# Search over biaxial strain in the (001) plane for a chosen in-plane stress of Ga2SbAs (P-4m2)

This search sought the biaxial strain in the (001) plane giving Ga2SbAs (P-4m2) an in-plane stress of 2.215 GPa, within 0.300 GPa. All runs used r2SCAN with the unnamed code. Runs were possible only at -2.4, -1.2, +1.2 and +2.4 %.

Run 1 was made at -2.4 % and gave -2.765 GPa. It is known that more stretching needs more tensile stress. Because the current value was too low, +1.2 % was chosen next. It gave 1.206 GPa. A straight line through the two latest runs gave about +2.1 % for the target, so the next run was at +2.4 %, the closest available. It gave 2.295 GPa. This was close enough to 2.215 GPa to end the search. In total it took three runs.